Calculations with PBEsol, run in VASP, are used to find the biaxial strain in the (10-10) plane at which In2SbAs (R3m) has a mean nearest-neighbour distance of 2.6914 Å to within 0.0010 Å. The available settings are limited to -1, -0.5, 0, +0.5 and +1 %.

A first run at 0 % yields 2.6862 Å.

Because stretching a crystal usually moves its atoms apart, a value that is too low points towards +0.5 %. That setting yields 2.6907 Å. This is within the tolerance, so the search ends.